# Finding the biaxial strain in the (0001) plane at which Al2PN (P3m1) reaches a chosen maximum zone-centre phonon frequency without LO shift

The question here is at which biaxial strain in the (0001) plane the maximum zone-centre phonon frequency without LO shift of Al2PN (P3m1) reaches 663.3 cm⁻¹, within 0.5 cm⁻¹. Calculations with PET-MAD-S 1.6 in UPET answer it. Keep in mind that we can only run the calculations at -2, -1, 0, +1 and +2 %, so the answer has to be one of those settings.

Starting at 0 %, the value is 667.9 cm⁻¹. This is above the target. With only one point it is not clear in which direction to move, so I tried -1 % next, which gives 671.0 cm⁻¹. The direction was wrong, so the next setting lies on the other side: +1 %, with the result 663.4 cm⁻¹. Since this is within the tolerance, the search is finished, with three runs in total.